# Search over thickness of a film with (0001) faces for a set work function of In3Cd (P6_3/mmc)

The question is which thickness of a film with (0001) faces brings the work function of In3Cd (P6_3/mmc) to 3.801 eV, within 0.003 eV. Calculations with PBE in VASP 6.6.1 answer it. The available settings are 5.4, 8.1, 10.8 and 13.5 Å. No others can be run.

The search starts at 5.4 Å. The result is 3.955 eV.

The first setting lay at the edge of the range. The resulting value was too high. The search could only continue in one direction. It continued with 8.1 Å. The value there is 3.879 eV.

The last step went the right way, but not far enough. The next run goes further, to 13.5 Å. It gives 3.795 eV.

Results at 8.1 Å and 13.5 Å enclose the target. The search moves to 10.8 Å, which gives 3.803 eV.

At 10.8 Å, the result is 3.803 eV. This meets the target of 3.801 eV. The search took four runs.